Finding a target substitution energy among point defects in crystals that contain nitrogen

We look for a substitution energy of -1.212 eV, within 0.200 eV, among 10 point defects in crystals that contain nitrogen. Each candidate is calculated in turn with PBEsol in VASP.

Earlier calculations give the following values of change in volume per atom for the candidates.

| candidate | crystal structure | defect | change in volume (%) |
|---|---|---|---|
| TiMo3CN3 | P3m1 | O-doped, cell of 32 atoms | 0.0 |
| YSc2InN4 | I4/mmm | S-doped, cell of 32 atoms | 2.9 |
| InN | wurtzite | C-doped, cell of 36 atoms | 0.4 |
| Ga3AlN4 | Pm | Pb-doped, cell of 32 atoms | 4.1 |
| Ti4BS2N | P-3m1 | C-doped, cell of 32 atoms | 0.3 |
| Y2Sc2AlN5 | R3m | Sr-doped, cell of 30 atoms | 1.4 |
| Mg2AlIN2 | I-4m2 | Ga-doped, cell of 30 atoms | 0.0 |
| Sc2AlN3 | P-3m1 | Zn-doped, cell of 24 atoms | 1.3 |
| GaIn2N3 | P6_3mc | O-doped, cell of 36 atoms | 0.5 |
| Zr3Ge3N8 | C2 | Al-doped, cell of 28 atoms | 0.3 |

The choice is guided by a trend seen earlier for point defects in crystals that contain nitrogen. Those with a larger change in volume per atom mostly show a higher substitution energy.

1. The first candidate is C-doped InN, with a substitution energy of 3.268 eV.
2. Above the target. Next is O-doped TiMo3CN3, with a change in volume per atom of 0.0 %, which is smaller. The calculation gives -1.403 eV.

So this crystal meets the target -1.212 eV, and no further candidates need to be checked.